A search over crystals of space group C2 that contain sulfur for a given minimum direct gap

Which of the 10 crystals of space group C2 that contain sulfur reaches a minimum direct gap of 2.9 eV, within 0.1 eV? The candidates are calculated in turn with HSE06, using the unnamed plane-wave code. Earlier calculations give the volume per atom for each candidate, as shown below.

<table>
<tr><th>candidate</th><th>volume per atom (Å³)</th></tr>
<tr><td>ZnAg2SiSe2S2</td><td>22.65</td></tr>
<tr><td>Al2Cu2SeS3</td><td>19.44</td></tr>
<tr><td>ZnCu2SiSe2S2</td><td>19.81</td></tr>
<tr><td>AlGaCu2Se2S2</td><td>20.36</td></tr>
<tr><td>Al2Cu2Te3S</td><td>25.13</td></tr>
<tr><td>Li2Al2SeS3</td><td>20.58</td></tr>
<tr><td>ZnAu2SiSe2S2</td><td>22.57</td></tr>
<tr><td>Ga2Cu2Te3S</td><td>25.24</td></tr>
<tr><td>In2Cu2Te3S</td><td>28.07</td></tr>
<tr><td>Al2Ag2SeS3</td><td>22.19</td></tr>
</table>

Earlier results for crystals of space group C2 that contain sulfur show that those with a larger volume per atom mostly have a smaller minimum direct gap. This guides the choice of the next candidate.

We begin with Ga2Cu2Te3S, which gives 1.4 eV. The result falls short of the target. The next candidate therefore has a smaller volume per atom: Li2Al2SeS3 (20.58 Å³), which gives 4.4 eV. The last two results indicate, by a linear estimate, a volume per atom of roughly 22.91 Å³. Among those left, ZnAg2SiSe2S2 with 22.65 Å³ is nearest, and its result is 2.0 eV. According to a straight line through the last two points, the target lies at a volume per atom of about 21.87 Å³. The remaining candidate closest to this is Al2Ag2SeS3 (22.19 Å³), giving 2.9 eV. Since this is within the tolerance, this crystal is the one that was looked for.